Finding the biaxial strain in the (001) plane that gives PbTe (rock salt) a target volume per atom

We want the biaxial strain in the (001) plane at which PbTe (rock salt) has a volume per atom of 34.07 Å³, give or take 0.10 Å³. The runs below use SevenNet-0 in SevenNet 0.13.0. For this one, runs can be done at -2, -1, 0, +1 and +2 % and nowhere in between.

The run at +2 % is the starting point, and it yields 36.73 Å³. At this point the result is too high. The physics helps here: stretching a crystal usually gives it more volume. So +1 % is the sensible next step, and it returns 36.06 Å³. A linear estimate from the last two runs says about -2.0 %. So the next run is at -2 %, the nearest available, giving 34.11 Å³. That meets the target within the tolerance, and the search ends here.